Here is how I searched 10 crystals of space group I4/mmm for a mean nearest-neighbour distance of 3.021 Å, within 0.030 Å. The runs used PBE in the unnamed plane-wave code, one candidate at a time.

These are the known mean atomic masses of the candidates:

| candidate | mean atomic mass (u) |
|---|---|
| Y2InPb5 | 166.1 |
| Na2Li4MnCl8 | 27.5 |
| Cs2HgPdI6 | 133.4 |
| BaPd2As2 | 100.0 |
| Y2BiO2 | 83.8 |
| Hf2MoN3 | 82.5 |
| Ba4Zr2HfPbO12 | 65.5 |
| Na4CaTe2Cl2 | 50.9 |
| LiAgO | 43.6 |
| YGaIn2N4 | 55.5 |

I chose by mean atomic mass. In earlier results for crystals of space group I4/mmm, crystals with a higher mean atomic mass mostly have a larger mean nearest-neighbour distance. First up was Na2Li4MnCl8. The result was 2.621 Å. That is too low, so I picked a crystal with a higher mean atomic mass: Ba4Zr2HfPbO12, at 65.5 u. It gave 2.278 Å. That didn't follow the rule. The result for Ba4Zr2HfPbO12 moved away from the target, so more than mean atomic mass matters here. I kept going. Since the value is too low, Cs2HgPdI6 is tried next, having a higher mean atomic mass of 133.4 u. It yields 3.001 Å. This one fits, so I stopped here.